Screening crystals of space group F-43m for a wanted formation energy

Among 14 crystals of space group F-43m, one with a formation energy of -0.3540 eV/atom (tolerance 0.0800 eV/atom) is sought. Each candidate is calculated in turn with AM05 in Quantum ESPRESSO. Earlier calculations give the mean nearest-neighbour distance of each candidate:

| candidate | mean nearest-neighbour distance (Å) |
|---|---|
| TiGaFeCo | 2.4775 |
| HfSi5N8 | 1.8607 |
| TiCO4 | 1.4482 |
| TiSnO4 | 1.8202 |
| LiScRhSb | 2.7538 |
| Li2HgSn | 2.9150 |
| LiYRhSb | 2.8424 |
| TiAlFeCo | 2.4813 |
| Ag2HgSn | 2.9616 |
| Si5GeN8 | 1.8364 |
| TiGeO4 | 1.7513 |
| ZrTiO4 | 1.8337 |
| TiInFeCo | 2.5800 |
| Na2HgSn | 3.1366 |

In earlier results for crystals of space group F-43m, mean nearest-neighbour distances and formation energies mostly rise together, a larger mean nearest-neighbour distance going with a higher formation energy. This guides the choice. First: TiGeO4, giving -2.2955 eV/atom. Too low, hence Li2HgSn, with mean nearest-neighbour distance 2.9150 Å, which is larger. It gives -0.3556 eV/atom. The result meets -0.3540 eV/atom within the tolerance, and this crystal is the one looked for.